Problem: at which biaxial strain in the (11-20) plane does the volume per atom of Al2Cu (CdI2 type) reach 14.46 Å³, to within 0.05 Å³? This is answered by calculations with PBEsol in VASP 6.6.1. The available settings are 0, +1.5, +3 and +4.5 %. Runs cannot be performed anywhere else.

Run 1 at 0 %: 14.37 Å³.

So far the result is too low, and stretching a crystal usually gives it more volume. This points to +3 %, where we obtain 14.84 Å³.

The results at 0 % and +3 % bracket the target. At +1.5 %, between them, we obtain 14.61 Å³.

The target of 14.46 Å³ falls between the results for 0 % and +1.5 %, which are adjacent settings, yet neither result is within the tolerance. We therefore report the closest, 0 %, at 14.37 Å³. Linear interpolation between the two places the target at roughly +0.6 %.